### Thickness of a film with (110) faces as a route to a target band gap in ThSiO4 (I4_1/amd)

Calculations with HSEsol in the unnamed plane-wave code are used to find the thickness of a film with (110) faces at which ThSiO4 (I4_1/amd) has a band gap of 5.757 eV. A deviation of up to 0.030 eV is accepted. Before these calculations, the structures had been relaxed with r2SCAN. The available settings are 5, 7.6, 10.1 and 12.6 Å, and no others can be run.

A first run at 5 Å gives 5.309 eV. The result of the first run, taken at an end of the available settings, is too low. This leaves the settings on one side only. With 10.1 Å, the calculation gives 5.762 eV. That meets the target within the tolerance, so the search finishes with two runs.